Among 12 films that contain silicon, we look for one with a work function of 3.66 eV within 0.05 eV. The work function is calculated for one candidate at a time with PBE in Quantum ESPRESSO. We list the mean nearest-neighbour distance of the candidates in the table below. The values are taken from earlier calculations.

```
candidate      crystal structure                    film  mean nearest-neighbour distance (Å)
CoCuSiGe(010)             Pmn2_1                   5.6 Å                                 2.35
WMoSi4(010)                    –  8 Å, Si at the surface                                 2.54
ZrPtSi2(100)              Pmn2_1                   6.1 Å                                 2.55
ZrSi2(001)                  Cmcm                   5.5 Å                                 2.54
NiSi2(111)              fluorite                  15.7 Å                                 2.34
TiSi(010)                   Cmmm                   4.2 Å                                 2.63
Si2GeC5(010)                  Cm                   4.5 Å                                 1.65
Si5Ge2C(100)                 I-4                   7.9 Å                                 2.14
LaNiSi(110)               I4_1md                   7.4 Å                                 2.51
WSiGe(110)                  Cmcm                  12.1 Å                                 2.56
NiIrSi2(010)              Pmc2_1                  11.9 Å                                 2.33
Mn2RuSi(110)               F-43m                   4.1 Å                                 2.49
```

Among films that contain silicon, a larger mean nearest-neighbour distance mostly goes with a smaller work function. This is known from earlier results. We use it to choose the next candidate.

Candidate 1 is WMoSi4(010). Its work function is 4.43 eV.

Too high a result calls for a larger mean nearest-neighbour distance. The candidate TiSi(010), at 2.63 Å, gives 3.66 eV.

This crystal meets the target within the tolerance. The search is complete.